Candidate by candidate, GLLB-SC calculations in GPAW test 8 crystals of space group Imm2 for a band gap within 0.1 eV of 0.7 eV. A prior relaxation with PBE fixes the crystal structures used here.

We already know the mean atomic mass for all candidates. Here are the values.

```
candidate	mean atomic mass (u)
AlGa2P3	43
Mg3Zn5O8	33
In3AsP2	80
AlGa2As3	65
Zn2CdSe3	80
AlGa2N3	35
Zr2HfGeO8	47
SrZrAl2O6	33
```

Earlier data on crystals of space group Imm2 suggest that the mean atomic mass and the band gap move apart: a higher mean atomic mass mostly comes with a smaller band gap. The choice of candidates follows this.

The search starts with AlGa2As3. Its band gap is 1.4 eV.

Too high. We turn to In3AsP2, whose mean atomic mass is higher at 80 u, and obtain 0.6 eV.

The result meets the target of 0.7 eV, so this crystal is the answer.